Which of 14 crystals of space group P-6m2 has a density of 3.2 g/cm³, within 0.4 g/cm³? The density is calculated for one candidate at a time, with PBEsol in GPAW 26.7.0. The mean atomic mass is already known for every candidate:

| candidate | mean atomic mass (u) |
|---|---|
| CuAu2Sn | 144.05 |
| Ga4Ag | 77.35 |
| Ti3SeS2 | 47.78 |
| Ca2TeS | 59.95 |
| K2Hg2BiSb | 135.02 |
| Al2GaInS6 | 43.09 |
| AlInP2 | 50.94 |
| HfTiN2 | 63.59 |
| Sc2V | 46.95 |
| Rh3Ru7 | 101.62 |
| ZrTaInC | 99.75 |
| La2TiMoN4 | 59.71 |
| Tl3IBr2 | 149.97 |
| Ag3Au3Sb2 | 144.75 |

Among crystals of space group P-6m2, a higher mean atomic mass mostly goes with a higher density. This is known from earlier results. The search uses it to pick candidates.

Candidate 1 is Tl3IBr2. The calculated density is 6.8 g/cm³. Too high. So the next pick has a lower mean atomic mass. ZrTaInC, with 99.75 u, gives 10.1 g/cm³. The rule of thumb fails for ZrTaInC. Other factors besides the mean atomic mass matter. The search continues. Since the value is too high, we try Sc2V, which has a lower mean atomic mass (46.95 u). It gives 4.1 g/cm³. That is too high. Next comes a crystal with a lower mean atomic mass: Al2GaInS6, at 43.09 u. It gives 3.5 g/cm³. This is the crystal that was looked for. The search ends here.